The search covers 12 crystals that contain titanium and seeks a density of 7.3 g/cm³, within 0.3 g/cm³. Each step is one PBE calculation in the unnamed code.

For all candidates, the mean atomic mass is already available:

```
candidate         structure  mean atomic mass (u)
YTiGeAs3                 R3                 72.36
TiZn4N                 P3m1                 53.90
TiW4                  P-6m2                156.65
Ti3W                 I4/mmm                 81.86
Ti3AlB3               P-3m1                 29.00
Ti2NbC3              I4/mmm                 37.45
TiHg2           cubic Laves                149.68
PbTiO3                 P4mm                 60.61
Ti2MoGe6               Fmmm                 69.72
Hf2Ti2Ge3             P-6m2                 95.80
Zr3TiB4                  Pm                 45.60
TiAsS3     cubic perovskite                 43.79
```

For crystals that contain titanium, a higher mean atomic mass has mostly gone with a higher density in earlier results, and the choice follows this.

1. Starting with Zr3TiB4, the calculation gives 5.9 g/cm³.
2. Since the value is too low, the next candidate has a higher mean atomic mass: PbTiO3, with 60.61 u. Result: 7.1 g/cm³.

This matches the target of 7.3 g/cm³, so this crystal is the one sought. The search ends after two runs.